This exercise finds the biaxial strain in the (010) plane giving V3B4 (Immm) a volume per atom of 8.428 Å³, within 0.030 Å³. All runs are PET-MAD-S 1.6 calculations in UPET. The choice of settings is limited to -2, -1, 0, +1 and +2 %.

The first run, at −1 %, gives 8.300 Å³.

So far the result is too low. We know that stretching a crystal usually gives it more volume. This points to 0 % as the next setting, which gives 8.430 Å³.

The run at 0 % gives 8.430 Å³ and meets the target. In total the search needed two runs.

An interpolation between the runs places exactly 8.428 Å³ at about −0.02 %.